## Screening crystals that contain potassium by band gap

Among 14 crystals that contain potassium, one with a band gap of 2.4 eV is sought, within 0.2 eV. The band gap comes from HSE06@PBE runs in GPAW, one candidate after the other. Before these calculations, each structure was relaxed with PBE. For every candidate the mean atomic mass is known in advance:

| candidate | mean atomic mass (u) |
|---|---|
| K4ZnP2 (R-3m) | 40.5 |
| KLi2AuO2 (I4mm) | 47.0 |
| KSrCl3 (P4/mbm) | 46.6 |
| K2Si2Pb2O7 (P-3) | 50.8 |
| K2SeBr6 (Fm-3m) | 70.7 |
| KLi2PS4 (I-42m) | 26.5 |
| KClO3 (R3m) | 24.5 |
| KAg3O2 (P-3m1) | 65.8 |
| KBiO2 (R-3m) | 70.0 |
| KCa4AsO3 (P-6m2) | 35.8 |
| K2CdPbSbP (Pm) | 91.8 |
| KIO4 (I4_1/a) | 38.3 |
| KH3F4 (R-3c) | 14.8 |
| K6TaNbSe16 (C2) | 73.8 |

For crystals that contain potassium, earlier results link a higher mean atomic mass to a smaller band gap in most cases, which helps pick the next candidate.

First: KBiO2. Result: 1.9 eV.

Below the target. KAg3O2 has a lower mean atomic mass, 65.8 u, and gives 2.3 eV.

The result lies within the tolerance, so this is the crystal being sought.